The aim was to identify the pressure at which VNCl (Cmmm) has a lattice parameter a of 6.295 Å, within 0.003 Å. To this end, PBE calculations were carried out with the unnamed code. The search is limited to the values 0, 2, 4 and 6 GPa, at which calculations can be performed.

A value of 6.332 Å resulted from the initial run at 0 GPa. The value obtained so far was too high. Since pressure usually shortens the lattice parameters, the search moved to 4 GPa, which gave 6.293 Å. Agreement within the tolerance was thereby reached after two runs, and the search was ended. Interpolation between the runs places a value of exactly 6.295 Å at about 3.79 GPa.